A crystal with a set minimum direct gap among crystals that contain fluorine

Among 12 crystals that contain fluorine, one with a minimum direct gap of 11.69 eV, within 0.30 eV, is sought. Each candidate gets a separate mBJ calculation in VASP 6.6.1. Before these calculations, all structures had been relaxed with PBEsol.

The mean atomic mass is already known for every candidate:

| candidate | structure | mean atomic mass (u) |
|---|---|---|
| YOF | R-3m | 41.30 |
| NiF2 | rutile | 32.23 |
| Li2TiF6 | P4_2/mnm | 19.53 |
| HgF2 | rutile | 79.53 |
| LiF | rock salt | 12.97 |
| Li2PtF6 | P4_2/mnm | 35.88 |
| InHF2 | P4/mmm | 38.46 |
| CsLiNiF6 | F-43m | 34.73 |
| Cs2NaBiF6 | P4/mmm | 61.18 |
| LiAsF6 | R-3 | 24.48 |
| CoF2 | rutile | 32.31 |
| NaLi4F5 | I4/mmm | 14.57 |

Earlier results for crystals that contain fluorine show that a higher mean atomic mass mostly goes with a smaller minimum direct gap. This guides the choice.

First calculated is YOF: 6.65 eV. Below the target. Next is NaLi4F5, whose mean atomic mass is lower at 14.57 u, giving 11.52 eV. That matches the target of 11.69 eV, so this is the crystal sought. The search ends after two runs.